Calculations with PBE in Quantum ESPRESSO were run to find the biaxial strain in the (001) plane that brought the minimum direct gap of PbZrO3 (Amm2) to 2.877 eV within 0.006 eV. The calculations could be set up at -2.4, -1.2, 0, +1.2 and +2.4 % and at no other settings.

At +1.2 %, the initial run yielded 2.914 eV.

Too high. A further run at +2.4 % was made to establish the direction and returned 2.876 eV.

The result met the target of 2.877 eV within the tolerance, so no further runs were made.